Setting share of S replaced by Se to obtain a target band gap for WS2 (single layer)

The question was which share of S replaced by Se gave WS2 (single layer) a band gap of 1.798 eV, within 0.030 eV. It was answered with calculations using r2SCAN in GPAW. Only the settings 0, 16.7, 66.7, 83.3 and 100 % were available for the runs.

The first run, at 100 %, gave 1.647 eV. A value that was too low came from the first run, which had used the setting at the end of the range. The search therefore continued with 83.3 % on the only side left, and this run gave 1.696 eV. A straight line through the last two runs reached the target at about 49 %. The nearest setting available was 66.7 %, which gave 1.728 eV. A linear estimate from the last two runs put the target at about 30 %, so the next run was made at the nearest available setting, 16.7 %. It gave 1.873 eV. The workflow stopped without success. Neither 16.7 % nor 66.7 %, adjacent among the available settings, gave a result within the tolerance, although the target of 1.798 eV lay between them. 66.7 % was the closer, giving 1.728 eV. A linear estimate put the matching setting at about 43 %.